Search for a longitudinal speed of sound target among crystals of three elements

Target: longitudinal speed of sound = 3.302 km/s ± 0.200 km/s. Candidates: 16 crystals of three elements. Method: MACE-MPA-0 in MACE 0.3.16, one candidate per run.

Earlier calculations give the following values of volume per atom for the candidates.

| candidate | structure | volume per atom (Å³) |
|---|---|---|
| Zr2CrN3 | I4/mmm | 11.360 |
| LaAuO2 | Pnnm | 17.444 |
| ZrHf3Si4 | Pc | 17.155 |
| TiAl2W | Cmmm | 15.636 |
| Zn8Se3S5 | P3m1 | 21.518 |
| ZrWN2 | P-6 | 11.626 |
| B2PN | P3m1 | 9.065 |
| TiMoN2 | R-3m | 9.907 |
| GeSeS | I2_12_12_1 | 26.923 |
| AlIn2N3 | Cmc2_1 | 14.018 |
| Li9Sb2As | Immm | 16.596 |
| YAl4N5 | C2/m | 10.270 |
| Al3GaSe6 | R3 | 21.236 |
| AlNiCu2 | R-3m | 12.470 |
| Pd5PtC2 | C2 | 13.619 |
| TiNbO4 | Pmn2_1 | 11.504 |

In earlier results for crystals of three elements, the longitudinal speed of sound mostly falls as the volume per atom rises: a larger volume per atom goes with a lower longitudinal speed of sound. The candidates are chosen accordingly.

Run 1: AlIn2N3, 6.072 km/s. The result exceeds the target. The next candidate has a larger volume per atom: Al3GaSe6 (21.236 Å³), giving 4.523 km/s. Since the value lies above the target, GeSeS is chosen for its larger volume per atom of 26.923 Å³. It yields 3.180 km/s. This crystal is the one sought, and the search ends after three runs.